We search 11 single layers for a crystal whose electron affinity is 3.754 eV to within 0.080 eV. Each candidate is calculated separately with HSE06, using VASP 6.6.1. All calculations start from structures previously relaxed with PBE. From earlier calculations we already know the band gap of every candidate, as the following table shows.

| candidate | band gap (eV) |
|---|---|
| ScCl3 | 5.51 |
| GeSnI4 | 2.52 |
| SrGeO2 | 2.93 |
| Mn2CrO6 | 2.03 |
| Bi2TeSe2 | 1.60 |
| PtSnSe3S | 1.55 |
| ZrHf2Se3S3 | 1.49 |
| GdYBr6 | 5.38 |
| CdSnI4 | 2.73 |
| Bi6TeSe3S5 | 1.55 |
| SrCdBr4 | 4.40 |

The choice is guided by earlier results for single layers, in which a larger band gap mostly goes with a smaller electron affinity.

The first candidate is Bi2TeSe2, and its electron affinity comes out as 4.814 eV. This is too high, so we move to a crystal with a larger band gap: GeSnI4, with 2.52 eV. It gives 3.792 eV. So GeSnI4 is the crystal we were looking for, with a result of 3.792 eV.